Picking a candidate from crystals that contain tungsten with a given effective hole mass

Out of 15 crystals that contain tungsten, the goal is one with an effective hole mass of 1.04 mₑ, within 0.02 mₑ. Candidates are calculated one after another with PBE+D3(BJ) in GPAW.

From earlier calculations we already know the minimum direct gap of each candidate:

| candidate | structure | minimum direct gap (eV) |
|---|---|---|
| W2Se3S | P2/m | 1.14 |
| W4Se7S | Pm | 1.08 |
| Cu2WSe2S2 | Cmm2 | 1.49 |
| W2MoSe2S4 | Cm | 1.46 |
| NbReWS6 | Cm | 1.00 |
| W2TeSe3 | Pmc2_1 | 0.98 |
| WMo4S10 | Cm | 1.22 |
| WMo3TeS7 | P3m1 | 1.15 |
| WMo3S8 | Cm | 1.42 |
| WMo2SeS5 | P3m1 | 1.45 |
| WMoTe2SeS | Pmn2_1 | 0.73 |
| WS2 | R3m | 1.93 |
| WS3 | P-42_1m | 1.10 |
| W3MoSe8 | Pmm2 | 1.05 |
| WMo3S8 | Pm | 1.18 |

Among crystals that contain tungsten, a larger minimum direct gap has mostly gone together with a smaller effective hole mass in earlier results, and we can use that to pick candidates.

The calculation for W3MoSe8, the first candidate, gives 0.86 mₑ.

That is too low, so the next candidate should have a smaller minimum direct gap: WMoTe2SeS, with 0.73 eV. It gives 1.12 mₑ.

We are above the target, so I chose W2TeSe3, which has a larger minimum direct gap (0.98 eV). The calculation gives 0.95 mₑ.

Here is where things stand after three runs: no match. The rule we searched by, together with what the runs gave, puts the minimum direct gap of the wanted crystal somewhere from 0.73 eV to 0.98 eV. None of the remaining untried candidates sits in that range. Of everything computed, WMoTe2SeS came nearest, with 1.12 mₑ.